**Finding the pressure that gives Mo (bcc) a set mean nearest-neighbour distance**

Find, with PBE in CP2K, the pressure that gives Mo (bcc) a mean nearest-neighbour distance of 2.718 Å within 0.002 Å. The available settings are 0, 3, 6, 9 and 12 GPa, and no others.

The first run, at 9 GPa, gives 2.708 Å.
Value too low. Since pressure usually brings the atoms closer together, next: 6 GPa, giving 2.717 Å.
This is within the tolerance of the target, so the search ends.